## Finding a crystal with a given band gap among crystals that contain indium

Calculations with HSEsol (VASP) were run on one candidate after the other to find which of 14 crystals that contain indium has a band gap of 0.7 eV, with a tolerance of 0.1 eV. Prior to computing the properties, each structure was relaxed with PBEsol. Below, the candidates are listed together with their mean atomic mass, which is known beforehand.

| candidate | mean atomic mass (u) |
|---|---|
| In4Sb3P (P-43m) | 106.9 |
| InTlAg2I4 (I422) | 130.3 |
| AlInSbAs (P3m1) | 84.6 |
| InAs (P4/mmm) | 94.9 |
| YInSeS (R3m) | 78.7 |
| Y3Sc2InN6 (P2/m) | 46.3 |
| AlInO3 (P6_3/mmc) | 38.0 |
| GaInO3 (R-3) | 46.5 |
| In2Cd3SnO8 (Cm) | 58.1 |
| GaInSb2 (P3m1) | 107.0 |
| GaInO3 (R3c) | 46.5 |
| InBN2 (P-4m2) | 38.4 |
| Ga3In2Sb5 (I-4m2) | 104.8 |
| NaInS2 (R-3m) | 50.5 |

The choice of candidates was guided by earlier results for crystals that contain indium, in which those with a higher mean atomic mass mostly show a smaller band gap.

The first candidate is In4Sb3P, with a calculated band gap of 0.3 eV.

Since the value falls short, a candidate with a lower mean atomic mass comes next. That is InAs (94.9 u), which gives 0.0 eV.

The result for InAs moved away from the target, contrary to the rule of thumb, so the mean atomic mass is evidently not all that counts. Since the value is below the target, the next choice is YInSeS, whose mean atomic mass is lower at 78.7 u. The result is 1.1 eV.

The linear estimate based on the last two results is a mean atomic mass of about 84.6 u. Of the candidates not yet calculated, AlInSbAs (84.6 u) lies nearest and yields 0.7 eV.

Hence this crystal is the one being looked for, and no further candidates need to be examined.